For VCoSi (half-Heusler), the question was which share of Si replaced by Sn would bring the mean nearest-neighbour distance to 2.3447 Å, within 0.0060 Å. Runs with PET-OMat-S in UPET were made to settle it. The available settings were 0, 25, 50, 75 and 100 %, and no calculations were made between or beyond them.

A first run was made at 25 %. It gave 2.3616 Å. As the first value was too high and its trend unknown, a second run was made at 75 %, which gave 2.4363 Å. Since the last step had gone the wrong way, we tried 0 % instead, which gave 2.3473 Å. With the result inside the tolerance around the target of 2.3447 Å, the search finished after three runs.